# Choosing from crystals that contain silicon by effective hole mass

To find which of 12 crystals that contain silicon comes within 0.080 mₑ of an effective hole mass of 1.502 mₑ, I ran PBE in VASP 6.6.1 for one candidate at a time. The band gap for each candidate, from earlier calculations:

```
candidate      structure  band gap (eV)
Si5Ge               Imm2           0.58
Ti5SiN8              I-4           1.13
ZnSiO3              Ibam           3.41
Mg4Si3SnN8           R3m           0.82
Al2SiO5             Pnma           4.96
ZrZn4SiGeSnN8         P1           1.64
BaTiSi3O9          P-6c2           3.12
Zr3Si3N8              R3           2.44
Cd2SiSnN4             Pc           0.61
SiCO4               P2_1           5.82
HfSi2PbO8          I-4m2           1.12
WSi2PbO8              Pm           0.49
```

Among crystals that contain silicon, a larger band gap has mostly gone with a larger effective hole mass in earlier results. That guided the choice here.

1. The search begins with Cd2SiSnN4, whose effective hole mass is 0.433 mₑ.
2. Too low. I moved to a larger band gap with BaTiSi3O9 (3.12 eV), which gives 2.232 mₑ.
3. A linear estimate through the last two results puts the band gap at about 2.10 eV. The nearest remaining crystal, Zr3Si3N8 at 2.44 eV, gives 1.984 mₑ.
4. The linear estimate from the last two results is a band gap of about 1.12 eV. The closest remaining candidate is HfSi2PbO8, at 1.12 eV, giving 2.493 mₑ.
5. Against the rule of thumb, HfSi2PbO8 moved the value away from the target. The band gap evidently does not decide alone. I continued from there. Since the value is too high, the next choice is Mg4Si3SnN8, whose band gap is smaller at 0.82 eV. The result is 1.538 mₑ.

This is the crystal I was looking for, so the search ends here.